Which of 11 single layers has an electron affinity of 4.61 eV, within 0.10 eV? I calculate the electron affinity with HSE06 in VASP, one candidate at a time. For the structures themselves I relied on a prior relaxation with PBEsol. Earlier calculations give the band gap of each candidate, listed in the table below.

```
candidate	band gap (eV)
ZnCl2	6.3
Na2ReI3Br3	2.5
Bi2Sb2Te5S	1.1
LuCl3	6.9
NbReW2S8	1.6
ZnGa2O4	2.3
BiBrO	3.4
MoS3	0.9
Zr2Hf2Se3S5	1.3
NbSI2	1.3
HfPtS4	2.1
```

Earlier results on single layers link a larger band gap to a smaller electron affinity in most cases, and I rely on that when picking candidates. For MoS3, the first crystal I calculate, the result is 5.60 eV. Since the value is too high, I choose a crystal with a larger band gap, namely BiBrO at 3.4 eV. Its result is 4.50 eV. From the last two results, a straight line suggests a band gap near 3.1 eV. I take Na2ReI3Br3, the nearest of those left at 2.5 eV, and obtain 4.61 eV. That matches the target of 4.61 eV, and I stop after three runs.